Selection from sheets that contain sulfur by interlayer binding energy

This search looked among 10 sheets that contain sulfur for one with an interlayer binding energy of 0.283 J/m², within 0.007 J/m², calculating one candidate after another with PBE+D3(BJ) in GPAW 26.7.0.

Earlier calculations had already given the layer spacing of every candidate. These values are listed below.

\begin{tabular}{lrr}
\hline
candidate & form & layer spacing (Å) \\
\hline
Al2SeS & parallel, Se over a hollow & 8.01 \\
GeSeS & parallel, Se over Se & 5.84 \\
MoSeS & parallel, Se over Mo & 6.21 \\
TaS2 & parallel, S over S & 6.37 \\
NbSO & parallel, O over a hollow & 5.48 \\
PtS2 & parallel, S over Pt & 5.37 \\
VS2 & turned 180°, S over S & 6.33 \\
B2TeS2 & turned 180°, S over S & 10.02 \\
MoS2 & parallel, S over S & 6.66 \\
ScInTe2S & parallel, S over In & 9.48 \\
\hline
\end{tabular}

Previous results for sheets that contain sulfur indicated that the interlayer binding energy mostly fell as the layer spacing rose, those with a larger layer spacing having a lower interlayer binding energy. The search followed this. For PtS2, the first candidate, the interlayer binding energy came out as 0.412 J/m². The result was too high. Next came Al2SeS, with a larger layer spacing of 8.01 Å, which gave 0.273 J/m². Being too low, the result pointed to a smaller layer spacing. MoS2 (6.66 Å) was calculated next and gave 0.332 J/m². Search stopped after three runs. The results and the guiding rule placed the layer spacing of the wanted crystal between 6.66 Å and 8.01 Å. No candidate left untried had a layer spacing in that interval. Closest result: Al2SeS, with 0.273 J/m².